Finding the pressure that gives Cd5TeSeS3 (Imm2) a target volume per atom

At which pressure does the volume per atom of Cd5TeSeS3 (Imm2) come to 26.94 Å³, within 0.20 Å³? This was determined from vdW-DF calculations in SIESTA. The available settings are limited to 0, 2, 4, 6 and 8 GPa.

The first run, at 0 GPa, gives 29.68 Å³.

The value so far is too high. Since pressure lowers the volume per atom, the next run uses 2 GPa, which gives 28.54 Å³.

A linear estimate from the last two runs puts the target at about 4.8 GPa. The closest setting available, 4 GPa, was used and gives 27.62 Å³.

The linear estimate based on the last two points is about 5.5 GPa. Since 6 GPa is the nearest setting that can be used, it was run next and yields 26.80 Å³.

With this, the tolerance is satisfied and the search was stopped.